I tried to determine the biaxial strain in the (001) plane at which Ni2Pt2Si3Ge (Pm) reaches an in-plane stress of −3.3 GPa, allowing a deviation of 0.5 GPa. All runs were done with PBEsol in VASP. My calculations are limited to the settings -1.6, -0.8, +0.8 and +1.6 %.

I began with a run at +1.6 %, which gave 4.2 GPa. Because more stretching needs more tensile stress, and my value was too high, I tried +0.8 % next and obtained 2.1 GPa.

Using the last two runs for a linear estimate, I expected the target at roughly −1.26 %. At −1.6 %, the closest setting I had, the result was −4.6 GPa. From a linear estimate based on the last two runs, the target should be at about −1.13 %. I ran the closest available setting, −0.8 %, and got −2.2 GPa. My search ended without a suitable setting. The target of −3.3 GPa falls between the results of −1.6 % and −0.8 %, and since these are neighbours, there is nothing in between to try. The closest result is −2.2 GPa, for −0.8 %. Interpolating linearly, I would expect the target at about −1.17 %.